To find a crystal among 13 crystals of space group P31m with a mean nearest-neighbour distance of 2.1915 Å (within 0.0200 Å), I calculated candidates one at a time using PET-OMat-S in UPET 0.3.1. The table lists the known mean atomic mass for each candidate.

| candidate | mean atomic mass (u) |
|---|---|
| Al3GaB2P6 | 30 |
| Ta3Nb2VN6 | 72 |
| Al3Ga3Sb3As2P | 70 |
| Y3TiCd5Si6 | 70 |
| Al3GaB2Sb6 | 75 |
| Ga3InBi2N6 | 69 |
| AlGa2In3Sb3As3 | 92 |
| Si6Ge5C | 45 |
| HfTa2Si9C12 | 39 |
| Al3GaB2As6 | 52 |
| MgZn5S6 | 45 |
| Cd2BiAsSe6 | 98 |
| Ga6As3P2N | 60 |

For crystals of space group P31m, earlier results suggest that a higher mean atomic mass usually comes with a larger mean nearest-neighbour distance, so the choice follows that trend.

Starting with Al3GaB2Sb6, the result is 2.4703 Å. Too high. Moving to a lower mean atomic mass, the next candidate is Ga6As3P2N at 60 u, giving 2.2452 Å. The last two results, joined by a straight line, reach the target at a mean atomic mass of about 56 u. So next is Al3GaB2As6, with 52 u, giving 2.2611 Å. Here Al3GaB2As6 breaks the rule of thumb, moving away from the target, so more than mean atomic mass matters. To bring the value down, Si6Ge5C is next, as its mean atomic mass is lower (45 u). The result is 2.2029 Å. It falls within the tolerance, so the crystal has been found.